TiSiC2 (P3m1): finding the biaxial strain in the (0001) plane that gives the wanted minimum optical phonon frequency

Here we look for a biaxial strain in the (0001) plane that brings the minimum optical phonon frequency of TiSiC2 (P3m1) to 107 cm⁻¹. The tolerance is 2 cm⁻¹. The runs use PBEsol in VASP 6.6.1. Keep the available settings in mind. They are -1.5, 0, +1.5 and +3 %, and nothing in between.

We start at 0 %. The result is 92 cm⁻¹.

We are below the target, but one run gives no direction. The second run, at +3 %, gives 117 cm⁻¹.

Using a straight line through the last two runs, we expect the target near +1.8 %. The closest setting is +1.5 %, and it gives 107 cm⁻¹.

The search ends here, after three runs, since this result meets the target within the tolerance.